This search looks for a crystal with a Debye temperature of 458 K, within 10 K, among 9 crystals of space group P-4m2. Each candidate is calculated separately with PET-OMat-S as implemented in UPET.

For each candidate, the mean nearest-neighbour distance from earlier calculations is given in the following table.

| candidate | mean nearest-neighbour distance (Å) |
|---|---|
| ScInN2 | 2.13 |
| Ga2SbAs | 2.57 |
| Si7C | 2.23 |
| Mg3Zn3Se4S2 | 2.47 |
| Al3CuAs2Te2 | 2.53 |
| Cd2TeS | 2.67 |
| ScGa5N6 | 1.99 |
| TiV3Mo8 | 2.73 |
| HfTaC2 | 2.11 |

Within crystals of space group P-4m2, earlier results associate a larger mean nearest-neighbour distance mostly with a lower Debye temperature, which guides the choice.

1. For the first candidate, Si7C, the Debye temperature comes out as 653 K.
2. The result is too high. The next candidate therefore has a larger mean nearest-neighbour distance: Ga2SbAs, at 2.57 Å, which gives 277 K.
3. The last two results, taken on a straight line, reach the target at a mean nearest-neighbour distance of approximately 2.41 Å. The candidate closest to this value is Mg3Zn3Se4S2 (2.47 Å), for which the result is 280 K.

The search concludes with no crystal identified. By the guiding rule and the values obtained in three runs, the mean nearest-neighbour distance of the wanted crystal should lie between 2.23 Å and 2.47 Å. Among the candidates not yet tried, none has a mean nearest-neighbour distance in that range. Of the results, Mg3Zn3Se4S2 came closest, at 280 K.